## TaNbN2 (Cm): volume per atom against pressure

Question: at which pressure does the volume per atom of TaNbN2 (Cm) reach 12.777 Å³, within 0.030 Å³? We answer this with PBEsol calculations in SIESTA 5.4.2. Runs are only possible at 0, 3, 6 and 12 GPa.

We start at 12 GPa. The result is 12.274 Å³. So far the result is too low. From physics, pressure lowers the volume per atom. The next setting is chosen on the side this points to. 3 GPa gives 12.694 Å³. A linear estimate from the last two points puts the target near 1.2 GPa. We run 0 GPa, the closest setting. It gives 12.848 Å³. The target of 12.777 Å³ lies between the results for 0 GPa and 3 GPa. These two settings are neighbours. Neither result falls within the tolerance. The nearest is 0 GPa, at 12.848 Å³. A linear estimate puts the matching setting at about 1.4 GPa.